Task: find the biaxial strain in the (001) plane at which the density of InP (zinc blende) reaches 4.653 g/cm³, within 0.010 g/cm³. Calculations use PBEsol in VASP. Calculations are restricted to the settings -3, -1.5, 0, +1.5 and +3 %.

Starting at +1.5 %, the result is 4.706 g/cm³. The result so far is too high, and stretching a crystal usually lowers its density. On that basis the search continues with +3 %, which returns 4.652 g/cm³. This is within tolerance of the target, and the search ends.